# Volume per atom of InFeCo2 (Heusler) as a function of strain along [111] under uniaxial stress

The aim of this series of runs is to find the strain along [111] under uniaxial stress at which the volume per atom of InFeCo2 (Heusler) reaches 13.37 Å³, within 0.01 Å³. Each run is a PET-OMat-S calculation in UPET. The settings available for runs are -2, -1, 0, +1 and +2 %, and each run uses exactly one of them.

The initial run is made at 0 % and gives 13.32 Å³.

The value so far was too low, and since stretching a crystal usually gives it more volume, the search moved to +2 %, which gave 13.44 Å³.

A linear estimate from the last two runs places the target near +0.8 %, so the next run is made at the nearest available setting, +1 %. It yields 13.38 Å³.

This is within the tolerance of the target, so the search ended here after three runs.